We want the density of Si3Ge (P3m1) to be 2.952 g/cm³, within 0.010 g/cm³. The question is which biaxial strain in the (0001) plane gives this. Calculations with PBE in CP2K answer it. The runs can be done at -2.4, -1.2, 0, +1.2 and +2.4 %. No other settings are possible.

We start at -2.4 %. The result is 3.201 g/cm³. We have a value that is too high. It is known that stretching a crystal usually lowers its density. This points to 0 % as the next setting. That run gives 3.073 g/cm³. The last two runs define a straight line. On it, the target lies at roughly +2.3 %. The closest setting we can use is +2.4 %, which gives 2.949 g/cm³. The target of 2.952 g/cm³ is reached within the tolerance. The search ends after three runs.